### Search over biaxial strain in the (100) plane for a target minimum direct gap in BaTiO3 (Amm2)

Task: find the biaxial strain in the (100) plane at which the minimum direct gap of BaTiO3 (Amm2) reaches 4.759 eV, within 0.040 eV. Calculations use HSE06 in VASP 6.6.1. Structures used here come from an earlier relaxation with PBE. Calculations are restricted to the settings -2.4, -1.2, 0, +1.2 and +2.4 %.

A first run at 0 % gives a value of 4.415 eV. The result lies below the target. A second run at +2.4 % is made to find the direction and yields 4.778 eV. This agrees with the target within tolerance, which ends the search. Exactly 4.759 eV would correspond to about +2.27 %, by interpolation between runs.